This study searches among 10 crystals that contain yttrium for one with a band gap of 1.7 eV, to within 0.1 eV, calculating candidates one by one with r2SCAN in the unnamed code.

Earlier calculations provide the formation energy for every candidate. These values are collected in the following table.

```
candidate  structure  formation energy (eV/atom)
YGa2InN4          Cm                       -0.48
YSc4InN6          Pm                       -1.74
Na3Y3Se5S         Cm                       -2.03
Y5Si3Ge     P6_3/mcm                       -0.76
LaY4P5          R-3m                       -1.87
Y3MgO          Pm-3m                       -1.33
Y2Se3           Immm                       -2.20
LaYSc2O6      P4/mmm                       -3.51
Y2O3            Pnma                       -3.79
YScN2           Pmmn                       -2.03
```

Among crystals that contain yttrium, a higher formation energy has mostly gone together with a smaller band gap in earlier results, and the search uses this as a guide. The search starts with Y3MgO. Its calculated band gap is 0.0 eV. As the result falls short of the target, we turn to a crystal with a lower formation energy, namely Y2Se3 (-2.20 eV/atom), which yields 1.7 eV. This crystal is therefore the one that was looked for, and the search ends here.